**Screening crystals that contain magnesium for a chosen value of the Young's modulus**

This section seeks, among 9 crystals that contain magnesium, one whose Young's modulus is 40.2 GPa within 1.0 GPa. Each candidate is calculated in turn with SevenNet-0 in SevenNet 0.13.0. The table below lists the formation energy of each candidate, taken from earlier calculations.

| candidate | structure | formation energy (eV/atom) |
|---|---|---|
| Mg2Hg2Te3Se | Pmm2 | −0.5601 |
| Mg2ZnCd3Se6 | P2/m | −0.6929 |
| MgMnSe2 | Fd-3m | −0.7942 |
| MgCuO2 | P3m1 | −1.5394 |
| MgAg2SiS4 | I-4 | −0.6501 |
| CaMgRh4O8 | F-43m | −1.3206 |
| Mg2CdAu | Heusler | −0.3675 |
| Mg3TeSeS | P3m1 | −1.1536 |
| MgGeAs2 | I-42d | −0.2892 |

Within crystals that contain magnesium, earlier results show that the Young's modulus is mostly lower where the formation energy is higher. This tendency guides the selection.

1. First, MgMnSe2 is calculated, giving a Young's modulus of 71.8 GPa.
2. The result is too high, so the next candidate should have a higher formation energy: MgGeAs2, at −0.2892 eV/atom, which gives 40.0 GPa.

This crystal is therefore the one that was sought.